For Ta2O5 (Cmmm), the volume per atom is to be brought to 13.99 Å³, within 0.03 Å³, by choice of biaxial strain in the (100) plane. Each run is a calculation with optB88-vdW in CP2K. Runs can be carried out at -1, 0, +1 and +2 % and at no other setting.

A first calculation at 0 % returns 13.80 Å³.

The last result is too low, and stretching a crystal usually gives it more volume. Accordingly, +1 % is tried next. It yields 13.99 Å³. The tolerance is met, so no further run is needed.